The target is a maximum zone-centre phonon frequency without LO shift of 800.4 cm⁻¹, with a tolerance of 20.0 cm⁻¹. There are 9 crystals that contain tin to choose from. We calculate them one at a time, with MACE-MPA-0 in MACE. Each candidate has a known mean atomic mass. The following table lists them.

| candidate | structure | mean atomic mass (u) |
|---|---|---|
| Li4ZnAg2Sn | R3m | 53.4 |
| CuPd3Sn2Bi2 | Pmm2 | 129.8 |
| WSn2 | P6_222 | 140.4 |
| SrZrHfSnO6 | R3m | 57.2 |
| SmFeNiSn2 | I-4m2 | 100.5 |
| TaAlSn2O6 | P4/mmm | 54.1 |
| ZnSnTeC | R3m | 80.9 |
| AgPd2Sn | Pmm2 | 109.9 |
| BaTi2SnO6 | Pmm2 | 44.8 |

Earlier work on crystals that contain tin gives us a hint. If the mean atomic mass is higher, the maximum zone-centre phonon frequency without LO shift is mostly lower. We follow this hint when choosing.

Let us begin with CuPd3Sn2Bi2. Its maximum zone-centre phonon frequency without LO shift is 180.7 cm⁻¹. This falls short of the target. Next we look for a lower mean atomic mass. We take BaTi2SnO6, whose mean atomic mass is 44.8 u. It yields 809.3 cm⁻¹. This crystal fits. The search is over.